Goal for ZnHgSeS (Pmm2): find the biaxial strain in the (001) plane at which its mean nearest-neighbour distance reaches 2.4698 Å, within 0.0020 Å. We calculate this with Stillinger-Weber in LAMMPS. The available settings are limited to -3, -1.5, 0, +1.5 and +3 %, and the answer must be sought among these.

We started at 0 % and got 2.4448 Å. +3 % is the next setting to try, since the current value is too low and stretching a crystal usually moves its atoms apart. It comes out at 2.4690 Å. That is within the tolerance, so the search stops here after two runs.